This section finds the biaxial strain in the (0001) plane that gives Ge (P6_3/mmc) a mean nearest-neighbour distance of 2.44 Å, within 0.01 Å. All runs used PBE as implemented in GPAW 26.7.0. Only -3, -2, -1 and 0 % are available as settings for the runs.

At 0 %, the result is 2.49 Å. It is known that stretching a crystal usually moves its atoms apart. The result so far was too high, so the next setting was -2 %. This gave 2.46 Å. From a straight line through the last two results, the target lies at about -3.3 %. At -3 %, the closest setting, the value is 2.44 Å. The result is close enough to 2.44 Å, so no further runs were needed.